**Finding the pressure that gives Mg2ZnCdO4 (R-3m) a chosen basal-plane lattice thermal conductivity at 300 K**

We want to know at which pressure the basal-plane lattice thermal conductivity at 300 K of Mg2ZnCdO4 (R-3m) reaches 8.5 W/(m K), within 0.3 W/(m K). We answer this with PET-OMat-S calculations in UPET 0.3.1. Runs are available at 0, 5, 10 and 15 GPa and at no other settings.

The search opens with a run at 0 GPa, which gives 6.5 W/(m K). With the starting setting at the edge of what is available and its result below the target, the search can only proceed in one direction. It moves to 5 GPa, where the calculation returns 8.7 W/(m K). This is within the tolerance, so the search is complete. By interpolation between the runs, exactly 8.5 W/(m K) would fall at roughly 4.55 GPa.